Screening crystals that contain arsenic for a given degree of spin polarisation near the Fermi level

The question was which of these 16 crystals that contain arsenic reaches a degree of spin polarisation near the Fermi level of 34.5 %, give or take 2.0 %. I worked through them one by one with WC in SIESTA. All structures had been relaxed with PBEsol first, and I used them as they were. The mean atomic mass is already known for every candidate, and I list it below.

```
candidate   structure  mean atomic mass (u)
Mn3Ni3AsP2        P-6                    53
VMnPbAs          P3m1                    97
LaCrAsO        P4/nmm                    70
Mn2As          P4/nmm                    62
CaCoNiAs2       I-4m2                    62
VMnBiAs          P3m1                    97
MnAlFeAs         P2_1                    53
Mn3Co3AsP2        P-6                    53
VMnSbAs          P3m1                    76
BaCo2As2       I4/mmm                    81
Mn3Ru3AsP2        P-6                    67
LaCo2As2       I4/mmm                    81
VMnAsP           P3m1                    53
RbZrFeAs2       I-4m2                    76
Mn3Pd3AsP2        P-6                    69
Mn2BiAs         P-6m2                    98
```

Earlier results for crystals that contain arsenic show that those with a higher mean atomic mass mostly have a lower degree of spin polarisation near the Fermi level, so I used that to guide my choice.

First up was Mn3Pd3AsP2, at 18.9 %. Too low. Next I took CaCoNiAs2, whose mean atomic mass is lower (62 u), and got 33.0 %. So this is the crystal I was looking for, and I stopped after two runs.